The question here is which share of Sr replaced by Ba sets the formation energy of Sr4CaO5 (I4/m) to -2.694 eV/atom, within 0.007 eV/atom, and we answer it with PBEsol calculations in VASP 6.6.1. Calculations are possible at 0, 25, 50, 75 and 100 % and at no intermediate or further settings.

We start at 100 % and obtain -2.676 eV/atom.

A first result above the target at the outermost setting leaves only one direction open. The search therefore turns to 75 % and finds -2.709 eV/atom.

The target of -2.694 eV/atom lies between the results for 75 % and 100 %, two neighbouring settings, but neither result falls within the tolerance. The closer of the two is 75 %, with -2.709 eV/atom. A straight line between both results reaches the target at about 86 %.